# Control of mean nearest-neighbour distance in Li2ScRhO4 (P-3m1) by pressure

This section searches for the pressure that gives Li2ScRhO4 (P-3m1) a mean nearest-neighbour distance of 1.8330 Å, with a tolerance of 0.0020 Å. All runs use PBEsol, as implemented in VASP. The available settings are limited to 0, 2.5, 5 and 7.5 GPa.

The search begins at 0 GPa, with a result of 1.8459 Å. It is known that pressure usually brings the atoms closer together. With the value so far too high, the search moves to 2.5 GPa, which yields 1.8318 Å. The target value 1.8330 Å is reached within the tolerance, which ends the search.